At which biaxial strain in the (010) plane does the mean nearest-neighbour distance of Mg5Zn5AgAu (Pm) reach 2.7514 Å, within 0.0010 Å? Calculations with PBEsol in VASP answer this. Calculations are available only at the following settings: -1.5, -1, -0.5 and 0 %.

A first run at 0 % yields 2.7647 Å. The value so far is too high. Since stretching a crystal usually moves its atoms apart, the next setting should lie on the side this indicates, so we try -0.5 %. It gives 2.7580 Å. A linear estimate from the last two runs puts the target at about -0.99 %. The nearest setting we can use is -1 %, and it gives 2.7513 Å. With this, the target of 2.7514 Å is met within the tolerance, and the search is complete.

For reference, the runs described above are collected in the following table, in the order they were carried out.

| strain (%) | mean nearest-neighbour distance (Å) |
|---|---|
| 0 | 2.7647 |
| -0.5 | 2.7580 |
| -1 | 2.7513 |